## Candidate search for a given minimum direct gap among crystals of three elements

Search among 10 crystals of three elements for a minimum direct gap of 3.2 eV, within 0.1 eV. Method: HSE06 in VASP, one candidate per run. Structures: relaxed with PBEsol prior to these calculations.

Known mean atomic mass for all candidates:

| candidate | mean atomic mass (u) |
|---|---|
| ZnCd3S4 (P-43m) | 66.36 |
| AlGa5P6 (P3m1) | 46.79 |
| Cu2SiO3 (Cmc2_1) | 33.86 |
| ZnS2O5 (Pbcn) | 26.19 |
| OsTeSe (Pmn2_1) | 132.27 |
| HfPdSn (half-Heusler) | 134.54 |
| Cd2AsI (R3m) | 106.66 |
| Si3GeO8 (Pmmm) | 23.74 |
| PbBrF (P4/nmm) | 102.03 |
| Ba3In2O6 (I4/mmm) | 67.06 |

The choice relies on earlier results for crystals of three elements: where the mean atomic mass is higher, the minimum direct gap is mostly smaller.

1. First candidate: ZnCd3S4. Its minimum direct gap is 2.4 eV.
2. That is too low. Next comes a crystal with a lower mean atomic mass: AlGa5P6, at 46.79 u. It gives 2.3 eV.
3. The value for AlGa5P6 departs from the target, against expectation from mean atomic mass. Other factors matter. The search continues. Since the result falls short of the target, I choose Si3GeO8, with a lower mean atomic mass of 23.74 u. It yields 6.0 eV.
4. A straight line through the last two results puts the target at a mean atomic mass of about 41.18 u. Nearest among those left: Cu2SiO3 (33.86 u), giving 3.2 eV.

This crystal matches the target of 3.2 eV. The search ends after four runs.